## Notes on biaxial strain in the (0001) plane and the target volume per atom of NbP (WC type)

The volume per atom of NbP (WC type) should come to 15.580 Å³ (tolerance 0.030 Å³). The biaxial strain in the (0001) plane is varied, and each setting is calculated with PBEsol in GPAW. Calculations are limited to -1.5, -0.75, 0, +0.75 and +1.5 %.

At -0.75 % the result is 15.425 Å³. Current value too low. As stretching a crystal usually gives it more volume, 0 % is the setting to try now. It gives 15.572 Å³. That is within the tolerance of the target, so the search stops here.